Ge2CO2 (I-4m2): choosing the number of layers to reach a given electron affinity

The question here is at which number of layers the electron affinity of Ge2CO2 (I-4m2) reaches 5.57 eV, within 0.01 eV. I answered it with r2SCAN+D3(BJ) calculations in GPAW. Only a fixed set of settings could be run, namely 1, 2, 3 and 5 layers.

A first run at 2 layers resulted in 5.66 eV.
Too high a value and no indication of direction led to a second run, at 3 layers, which yielded 5.71 eV.
Reversing direction, I calculated at 1 layer and obtained 5.57 eV.
With this value inside the tolerance, I ended the search, having made three runs.